### Finding the thickness of a film with (001) faces that gives TiSi2 (Cmcm) a chosen density of states near the Fermi level

Which thickness of a film with (001) faces gives TiSi2 (Cmcm) a density of states near the Fermi level of 0.455 states/eV per atom, within 0.020 states/eV per atom? Calculations with PBEsol, carried out in Quantum ESPRESSO, settle this. No settings other than 3.6, 5.3, 7.1 and 8.9 Å can be run.

The search begins at 3.6 Å, which yields 0.705 states/eV per atom. The first run used an extreme setting, and its value was too high. Only settings on one side therefore remain. The next run uses 7.1 Å. It gives 0.456 states/eV per atom. With this value the target is reached within the tolerance. The search is complete.